Reaching a chosen lattice parameter c in MgSnN2 (R3m) by adjusting the pressure

At which pressure does MgSnN2 (R3m) attain a lattice parameter c of 16.52 Å, within 0.02 Å? PBE calculations in VASP 6.6.1 address this. We considered exclusively the values 0, 2.5, 5, 7.5 and 10 GPa.

At 0 GPa, the initial calculation yields 16.96 Å. Because pressure usually shortens the lattice parameters, a result that is too high points to 2.5 GPa as the next setting. This run gives 16.83 Å. A straight line through the last two runs reaches the target near 8.5 GPa. The nearest available setting, 7.5 GPa, gives 16.61 Å. From a straight line through the two latest results, the target lies near 9.5 GPa. We use 10 GPa, the closest setting, and obtain 16.51 Å. Since this matches the target of 16.52 Å within the tolerance, no further runs are needed.